For SiGe2SnO8 (Pmmm), the mean nearest-neighbour distance should come to 1.849 Å, within 0.001 Å, and the task is to find the strain along [010] under uniaxial stress that does this. Calculations are made with rigid-ion Morse in LAMMPS. The setup allows runs at -2, -1, 0, +1 and +2 %, with no settings in between or beyond these.

Starting at 0 %, the calculation gives 1.868 Å. So far the result is too high. It is known that stretching a crystal usually moves its atoms apart. That points to -1 % as the next setting, and it gives 1.859 Å.

From the last two runs, a linear estimate gives -2.1 %. The closest setting available is -2 %, and it gives 1.849 Å. The target of 1.849 Å is now met within the tolerance, so the search ends after three runs.